Among 13 crystals of space group C2/m, one with a mean nearest-neighbour distance of 2.9309 Å to within 0.0300 Å is sought. Candidates are calculated one after another, using PBE in the unnamed plane-wave code. The table below gives the known mean atomic mass of every candidate.

```
candidate	mean atomic mass (u)
KHf2RuO6	59.31
Al2GaIn3N6	46.02
Mn2Fe2CoNiPt2	91.17
BaSnP2O8	37.16
LiNbO3	29.57
NaLi2Bi3S6	71.35
CoPd	82.68
YSc4AlN6	31.65
KSn2BiO6	58.15
HfTi2	91.41
HfRuPb2O6	79.00
NaCrO2	26.75
Ti2V2WMo	79.57
```

Among crystals of space group C2/m, a higher mean atomic mass has in earlier results mostly gone with a larger mean nearest-neighbour distance, and the choice is made accordingly.

KSn2BiO6 is calculated first. Its mean nearest-neighbour distance is 2.1060 Å. Since the value falls short of the target, the search moves to a higher mean atomic mass and takes HfTi2 (91.41 u). Its result is 2.9232 Å. With this result the target of 2.9309 Å is met within the tolerance, and the search among the crystals ends here.